Matching a required effective electron mass within a set of crystals of three elements

Here the search runs over 10 crystals of three elements. The aim is an effective electron mass of 0.41 mₑ, within 0.02 mₑ, and each candidate is calculated separately with LDA in Quantum ESPRESSO 7.5. A word on the structures: they were relaxed with r2SCAN before the calculations reported here.

The table below lists the minimum direct gap of each candidate, as known from earlier calculations.

```
candidate,structure,minimum direct gap (eV)
ZrSnO3,P4mm,2.107
CaSO4,Cmcm,6.520
CsTlCl3,Fm-3m,1.503
Ba4ClF7,Pm,5.639
Hf3SiO8,Immm,2.686
Sc5Al3N8,P3m1,1.804
BaCu2S2,I4/mmm,0.411
ZrHf3O8,P-42m,4.436
TaSbO5,P2/m,1.539
Li2GeS3,Cmc2_1,2.491
```

The choice is guided by what earlier results show for crystals of three elements: a larger minimum direct gap usually comes with a larger effective electron mass.

For Sc5Al3N8, the first candidate, the calculation gives an effective electron mass of 0.58 mₑ.

This is too high, so the next candidate should have a smaller minimum direct gap: BaCu2S2, with a minimum direct gap of 0.411 eV. It gives 0.20 mₑ.

A straight line through the last two points meets the target at a minimum direct gap of about 1.181 eV. The nearest candidate left, CsTlCl3 with 1.503 eV, gives 0.29 mₑ.

The result lies below the target. We therefore turn to a crystal with a larger minimum direct gap, namely TaSbO5 (1.539 eV), and obtain 0.42 mₑ.

This crystal satisfies the search, which ends here after four runs.